### The volume per atom of Si3Ge2Sn (P3m1) as a function of strain along [1-100] under uniaxial stress

For Si3Ge2Sn (P3m1) I wanted the strain along [1-100] under uniaxial stress at which the volume per atom reaches 23.355 Å³, within 0.020 Å³. I searched for it with PET-MAD-S 1.6 calculations in UPET 0.3.1. The settings are limited to -2, -1, 0, +1 and +2 %, so any run has to use one of them.

At -2 %, the first run gave 22.942 Å³. The value so far is too low. Since stretching a crystal usually gives it more volume, I moved to -1 %, which gave 23.061 Å³. That moved toward the target without reaching it. I continued to 0 % and got 23.188 Å³. A straight line through the last two runs reaches the target at about +1.3 %. The nearest setting available is +1 %, and it gave 23.302 Å³. The last step went the right way but not far enough, so I went on to +2 %. It gave 23.423 Å³. No setting met the tolerance. The target of 23.355 Å³ lies between the results for +1 % and +2 %, which are neighbouring settings, but neither result is close enough. The closer of the two is +1 %, at 23.302 Å³. A straight line between the two results reaches the target at about +1.4 %.